This memo sets out a search among 9 crystals that contain beryllium for a volume per atom of 26.1 Å³ within 0.4 Å³, calculating one candidate at a time with PET-OMat-S in UPET 0.3.1. Each candidate's mean atomic mass is known in advance, as shown here.

```
candidate,structure,mean atomic mass (u)
LiBe2AgP2,P4mm,32
BeCdSeS,R3m,58
BeCu2GeTe4,I-4,90
Be6Te5Se,Cm,64
HfBe12,I4/mmm,22
Zn4Be2Te3Se3,Cm,75
ZnBeTeSe,P3m1,70
BeCdSeS,Cm,58
Li3Be4AgP4,I4mm,24
```

The selection draws on earlier results for crystals that contain beryllium, in which a higher mean atomic mass has mostly been accompanied by a larger volume per atom. The first calculation, for LiBe2AgP2, yields 13.7 Å³. The value falls short of the target. We therefore moved to Zn4Be2Te3Se3, whose mean atomic mass is higher at 75 u, and obtained 24.3 Å³. The straight line through the two latest results meets the target at a mean atomic mass of about 82 u. Among the remaining crystals BeCu2GeTe4, with 90 u, is closest, and its result is 26.2 Å³. This crystal fits the target, and the search stops here.